# Finding a crystal with a target volume per atom among crystals that contain cadmium

We search among 12 crystals that contain cadmium for a crystal with a volume per atom of 10.759 Å³, within 0.800 Å³. We calculate the volume per atom for one candidate at a time with PBEsol in VASP 6.6.1. All candidates come with a known mean atomic mass, given in the following table.

```
candidate	structure	mean atomic mass (u)
Mg2Zn3CdO6	Pmmm	38
Cd3Hg3TeSe2S3	P31m	110
Zn2Be3Cd2S7	R3m	43
ZnCdTe2	R-3m	108
Zn4Cd4Te5S3	P3m1	90
Mg7CdTe2Se2S4	Pm	51
CdSiN2	R-3m	42
Ga2CdSnSb4	Cm	107
Al2CdSiO6	P-6m2	29
ZnCd2Te2Se	P3m1	104
Cd3HgS4	P-4m2	83
Zn5Cd3S8	Cm	58
```

Earlier results for crystals that contain cadmium show that those with a higher mean atomic mass mostly have a larger volume per atom, and this guides the choice of candidates.

The search begins with Ga2CdSnSb4, which yields 31.398 Å³.

This is too high, so we turn to a crystal with a lower mean atomic mass: Al2CdSiO6, with a mean atomic mass of 29 u, gives 11.242 Å³.

This crystal fulfils the criterion, which concludes the search.